Which biaxial strain in its plane gives CrGeTe3 (single layer) a band gap of 0.39 eV? We accept any result within 0.02 eV. To find out, we run PBEsol calculations in VASP. Keep in mind that only a few settings are available. They are 0, +0.8, +1.6 and +3.2 %.

Our starting point is 0 %. There the calculation gives 0.19 eV. A result that is too low at the outermost setting leaves only one direction open. The subsequent run therefore used +0.8 %, for which the value was 0.29 eV.

A straight line through the two latest points crosses the target at roughly +1.60 %. So we go to +1.6 %, the nearest setting. This gives 0.40 eV. We have hit the target within the tolerance. The search is over.